## Setting the share of Ba replaced by Sr for a given density of Ba (bcc)

For Ba (bcc), the share of Ba replaced by Sr is to be found at which the density comes to 2.7 g/cm³, with a tolerance of 0.1 g/cm³. The runs are done with revPBE in SIESTA 5.4.2. Runs can be performed at the following settings only: 0, 25, 50, 75 and 100 %.

A first run at 50 % gives 3.3 g/cm³. This is too high, and with one run it is not yet known which way to go. A second run is made at 25 %, giving 3.6 g/cm³. About 100 % is obtained as a linear estimate from the last two runs. 100 % is the nearest setting available, and 2.7 g/cm³ is found there. Since the tolerance is satisfied, the search stops at this point, after three runs.